In this exercise we ask at which pressure the maximum lasting d-shell moment of Mn3Sn (P6_3/mmc) reaches 1.942 μB, within 0.008 μB. We answer the question with PBEsol+DMFT calculations in w2dynamics. The structures entering these calculations come from an earlier relaxation with PBEsol. The DMFT results are for the paramagnetic state at 600 K. Keep in mind that runs are available only at 0, 2, 4 and 6 GPa, so the answer has to be one of these values.

At 0 GPa, where we start, the calculation gives 2.024 μB. Since the first run already sat at an end of the range and came out too high, the search can only move the other way. 4 GPa gives 1.923 μB. Since the results at 0 GPa and 4 GPa bracket the target, the next run is at 2 GPa, in between, and gives 1.965 μB. Although the target of 1.942 μB lies between the results for 2 GPa and 4 GPa, which are neighbours among the available settings, neither result is close enough to count. The best we can report is 4 GPa, giving 1.923 μB. Interpolating linearly between the two results suggests that the target would be reached at about 3.1 GPa.

The runs discussed so far are summarised below, in the sequence in which they were performed.

| pressure (GPa) | max. lasting moment of a d shell (μB) |
|---|---|
| 0 | 2.024 |
| 4 | 1.923 |
| 2 | 1.965 |